Controlling the volume per atom of GaAlAs2 (P-4m2) with the pressure: a worked exercise

Exercise: find the pressure for which the volume per atom of GaAlAs2 (P-4m2) equals 22.659 Å³ to within 0.050 Å³. We use PET-OMat-S, as implemented in UPET 0.3.1. The allowed settings are 0, 1, 2 and 3 GPa, and no others.

The first run is at 0 GPa. It gives 23.675 Å³. Physics helps here: pressure lowers the volume per atom. The current value is too high. So we move to 1 GPa. Its result is 23.317 Å³. A linear estimate from the last two runs gives about 2.8 GPa. The nearest setting we can use is 3 GPa. There the value is 22.680 Å³. This is within the tolerance. The search ends here.